The aim is to find, among 13 films with (010) faces, a crystal whose work function is 5.9 eV, to within 0.1 eV. Candidates are calculated one after the other using LDA in SIESTA. The table below lists the mean nearest-neighbour distance of each candidate, taken from earlier calculations.

```
candidate      crystal structure                     film  mean nearest-neighbour distance (Å)
Pd3Ir(010)                P2_1/m                    3.9 Å                               2.5289
MnFe2Co3(010)                  –  12 Å, Mn at the surface                               2.3583
ZrHf3O8(010)                Cmmm                    3.5 Å                               2.0239
CoNiSi2(010)              Pmn2_1                   10.4 Å                               2.2468
Hf4ZnSn(010)                C2/m                    7.3 Å                               2.8468
TiTaMo2(010)                   –   9 Å, Ti at the surface                               2.6528
Cu2GeSe3(010)               Imm2                    5.9 Å                               2.3383
PdBiSb(010)                  P-1                   10.9 Å                               2.7440
Au2GeSn3(010)                  –   8 Å, Au at the surface                               2.7049
Fe2Co3Mo(010)                  –  12 Å, Mo at the surface                               2.3877
FeCo(010)                      –  12 Å, Fe at the surface                               2.3695
PdSi(010)                   Pnma                    6.9 Å                               2.3666
Al2GeSn3(010)                  –   8 Å, Al at the surface                               2.7352
```

The choice here is guided by earlier results for films with (010) faces, where a larger mean nearest-neighbour distance has mostly come with a smaller work function. First up is PdBiSb(010), with a result of 4.5 eV. The value falls short, so the search turns to Cu2GeSe3(010), whose mean nearest-neighbour distance is smaller at 2.3383 Å. Its result is 5.0 eV. Since the result is below the target, a crystal with a smaller mean nearest-neighbour distance comes next. ZrHf3O8(010), at 2.0239 Å, gives 5.9 eV. This is the crystal that was being looked for, so the search ends here.